This section describes a search for the pressure that brings the density of ZrAs (P6_3/mmc) to 7.325 g/cm³, with a tolerance of 0.040 g/cm³. All runs use PBEsol in the unnamed code. Runs are restricted to the settings 0, 4, 8 and 16 GPa.

Starting at 0 GPa, the first result is 6.947 g/cm³. The next setting is 4 GPa, since the value so far is too low and pressure raises the density. The run with 4 GPa returns 7.153 g/cm³. The last two runs are joined by a straight line, which meets the target at roughly 7.3 GPa. A run at 8 GPa, the nearest available setting, yields 7.341 g/cm³. This result is accepted as within the tolerance, and the search is concluded.

The runs are summarized in the following table in chronological order.

| pressure (GPa) | density (g/cm³) |
|---|---|
| 0 | 6.947 |
| 4 | 7.153 |
| 8 | 7.341 |